The aim here is to find the strain along [100] under uniaxial stress at which Nb2CrSe4 (C2/m) attains a volume per atom of 17.27 Å³, to within 0.01 Å³. The volume per atom is computed with GFN1-xTB in tblite. Calculations are available only at the following settings: -1, 0, +1 and +2 %.

Starting at 0 %, the result is 17.10 Å³.

The current value is too low, and the physics offers a clear guide here: stretching a crystal usually gives it more volume. Following this, the search turns to +2 %, where the value is 17.27 Å³.

The target is reached at +2 %, where the value is 17.27 Å³.